Finding the share of N replaced by As that gives BN (zinc blende) a chosen volume per atom

For BN (zinc blende), the volume per atom should reach 5.640 Å³, give or take 0.400 Å³. The setting varied is the share of N replaced by As, and each run uses r2SCAN in the unnamed code. Runs are available only at the following settings: 0, 25, 50, 75 and 100 %.

The first run, at 50 %, gives 9.541 Å³.
That is too high. One run does not show which way to go, so a second run follows at 25 %. It gives 7.725 Å³.
The direction was right, but the step was too small. At 0 %, further along, the result is 5.879 Å³.
This is close enough to 5.640 Å³, so no further runs are needed.